Target surface energy within a set of films that contain scandium

Using the unnamed code with r2SCAN+rVV10, the surface energy is calculated for candidates from 11 films that contain scandium, one at a time, until one reaches 0.88 J/m² within 0.06 J/m². Earlier calculations give the following values of mean nearest-neighbour distance for the candidates.

| candidate | crystal structure | film | mean nearest-neighbour distance (Å) |
|---|---|---|---|
| YScInN3(110) | I4mm | 7.0 Å | 2.246 |
| ScIn2Cu3O6(010) | C2/m | 14.8 Å | 1.894 |
| YSc2In2N5(010) | Imm2 | 4.6 Å | 2.242 |
| ScAl2GaP4(110) | P4/mmm | 5.2 Å | 2.449 |
| ScInO3(0001) | R-3 | 9.5 Å | 2.056 |
| ScAl2InO6(010) | P2_1/c | 5.1 Å | 1.844 |
| Y2ScGaN4(11-20) | R3m | 8.2 Å | 2.139 |
| ScAlN2(010) | Pna2_1 | 6.8 Å | 1.882 |
| MgSc2N(10-10) | P6_3/mmc | 8.3 Å | 2.382 |
| ScN(110) | zinc blende | 5.1 Å | 2.035 |
| Sc2GeTe3Se(010) | Imm2 | 14.5 Å | 2.712 |

For films that contain scandium, previous results indicate that the surface energy is mostly lower where the mean nearest-neighbour distance is larger, and the search makes use of this. A first calculation, for Y2ScGaN4(11-20), returns 2.34 J/m². The result lies above the target. The next choice, Sc2GeTe3Se(010), has a larger mean nearest-neighbour distance of 2.712 Å and gives 0.46 J/m². The value falls short of the target, so the next candidate should have a smaller mean nearest-neighbour distance. MgSc2N(10-10), at 2.382 Å, gives 1.60 J/m². With the value above the target, a candidate with a larger mean nearest-neighbour distance is needed, and ScAl2GaP4(110) (2.449 Å) gives 0.66 J/m². The search ends without a match. Judging by the results so far and the rule used to guide the search, the sought crystal should have a mean nearest-neighbour distance between 2.382 Å and 2.449 Å, yet none of the untried candidates falls within that range. The closest result was that of ScAl2GaP4(110), at 0.66 J/m².